The task is to find the biaxial strain in the (0001) plane at which Cu2Ir (CdI2 type) has a density of states near the Fermi level of 0.566 states/eV per atom, to within 0.006 states/eV per atom. The answer is sought through PBE calculations in CP2K 2026.2. The settings open to calculation are restricted to -4.5, -3, -1.5 and 0 %.

The first calculation, at 0 %, yields 0.684 states/eV per atom.
At the extreme setting used first, the value was too high. This leaves only the settings on one side to be tried. The run at -3 % gives 0.603 states/eV per atom.
From the last two runs, a linear estimate puts the target at about -4.4 %. At -4.5 %, the nearest setting to this, the result is 0.568 states/eV per atom.
The result meets the target within the tolerance, and the search stops here, after three runs.

For reference, the runs are set out below in the order in which they were made.

| strain (%) | DOS within 0.2 eV of the Fermi level (states/eV per atom) |
|---|---|
| 0 | 0.684 |
| -3 | 0.603 |
| -4.5 | 0.568 |